# Search for the shear strain between [110] and [001] that yields a target minimum direct gap in Sr3CaSe4 (Pm-3m)

This search addresses the shear strain between [110] and [001] at which Sr3CaSe4 (Pm-3m) attains a minimum direct gap of 1.960 eV (tolerance 0.004 eV), using VASP at the PBEsol level. The accessible settings were limited to 0, +1.12, +2.25 and +3.38 %, and no intermediate values were considered.

At 0 %, a value of 1.987 eV is obtained. The value from the first run at an extreme setting was found to be too high, which left settings on one side only. +1.12 % was taken next and gave 1.961 eV. The result falls within the tolerance, and the search was terminated at this point.